A gap between filled and empty levels of 1.078 eV, within 0.080 eV, is wanted from one of 11 point defects in crystals that contain silicon. Calculations with r2SCAN in the unnamed code test the candidates one after another. The table below shows the distance to the site's neighbours of each candidate, as found in earlier calculations.

```
candidate   crystal structure                      defect  mean distance to neighbours (Å)
ZnAg2SiS4                  Pc  Ge-doped, cell of 32 atoms                             2.23
Si3Ge                    P3m1   P-doped, cell of 36 atoms                             2.38
Ag2HgSiS4               I-42m  Ga-doped, cell of 32 atoms                             2.49
BaSi2                  P4_332  Sn-doped, cell of 48 atoms                             2.66
SiN2                     Pa-3  Ti-doped, cell of 48 atoms                             2.01
Y2Si2O7                P2_1/m   B-doped, cell of 44 atoms                             1.47
CdCu2SiS4              Pmn2_1  Ag-doped, cell of 32 atoms                             2.54
LuScSi2O7                  C2   F-doped, cell of 33 atoms                             1.68
ZnSiN2                 Pna2_1  Sb-doped, cell of 32 atoms                             2.05
Ti2Pt2SiGe              P-4m2  Cu-doped, cell of 48 atoms                             2.50
SiGe4SnN8                 I-4  In-doped, cell of 28 atoms                             2.10
```

Earlier results for point defects in crystals that contain silicon link the two properties: a larger distance to the site's neighbours usually means a smaller gap between filled and empty levels. We use this to choose.

Starting with Ag-doped CdCu2SiS4, we obtain 0.000 eV. The result falls short of the target, so a smaller distance to the site's neighbours is needed. Sb-doped ZnSiN2 has 2.05 Å and gives 0.255 eV. Since the value is too low, the next candidate has a smaller distance to the site's neighbours. That is F-doped LuScSi2O7, with 1.68 Å. Its result is 0.072 eV. F-doped LuScSi2O7 breaks the rule, since its result moved away from the target. The distance to the site's neighbours alone does not decide. We continue. Since the value is too low, the next candidate has a smaller distance to the site's neighbours. That is B-doped Y2Si2O7, with 1.47 Å. Its result is 1.039 eV. This crystal fits. No further candidate is needed.